# The formation energy of crystals that contain zirconium and the search for a prescribed value

The following question is considered: which of 9 crystals that contain zirconium has a formation energy of -0.32 eV/atom, within 0.05 eV/atom? The formation energy is obtained with PET-OMAD-S in UPET, one candidate after another. Earlier calculations provide the volume per atom for every candidate. These values are collected in the following table.

```
candidate	volume per atom (Å³)
YZrN2 (R-3m)	12.8
Zr2AlRh4As (R-3m)	15.5
ZrN (rock salt)	11.8
ZrHf2TiN4 (P2/m)	11.0
Zr2CN (Imma)	12.2
ZrHf2AlN (Cmc2_1)	16.6
ZrCu2P2 (P-3m1)	15.0
Zr2TiMoSi8 (Amm2)	15.0
Zr2Al3In3 (P-4m2)	19.3
```

In earlier results for crystals that contain zirconium, the formation energy mostly rises with the volume per atom, a larger volume per atom going with a higher formation energy. This trend guides the selection.

The calculation is first performed for ZrCu2P2, yielding a formation energy of -0.73 eV/atom. A crystal with a larger volume per atom is needed because the last value is too low. The choice falls on ZrHf2AlN (volume per atom 16.6 Å³), which gives -1.06 eV/atom. The result obtained for ZrHf2AlN does not follow the expected trend and moves away from the target. Hence the volume per atom is not all that counts, and additional candidates are calculated. To raise the result, a crystal with a larger volume per atom is required, and Zr2Al3In3, with 19.3 Å³, is selected. It gives -0.33 eV/atom. This crystal is therefore the one that was sought, and the search ends.